Unnamed-code calculations with PBEsol guide the search. The target is a mean nearest-neighbour distance of 2.76 Å for YIr2 (cubic Laves), within 0.01 Å. We vary the biaxial strain in the (001) plane. Only a fixed set of settings is available: -1.5, -1, -0.5 and 0 %.

We begin with -1 %. This gives 2.78 Å. Our current result is too high. Because stretching a crystal usually moves its atoms apart, we choose -1.5 % next. That run gives 2.76 Å. The result is within the tolerance, so no further run is needed.